## Strain along [111] under uniaxial stress required for a target volume per atom in GaP (zinc blende)

Calculations with PBEsol, carried out in VASP, were used to determine the strain along [111] under uniaxial stress at which the volume per atom of GaP (zinc blende) equals 20.327 Å³ within 0.030 Å³. The search is restricted to the computed settings, namely -2, -1, 0, +1 and +2 %.

The search begins at +1 %, where the result is 20.198 Å³. As stretching a crystal usually gives it more volume, and the value obtained so far was too low, the search continued with +2 %. The result was 20.329 Å³. The result is close enough to 20.327 Å³, so no further runs are needed. The search took two runs.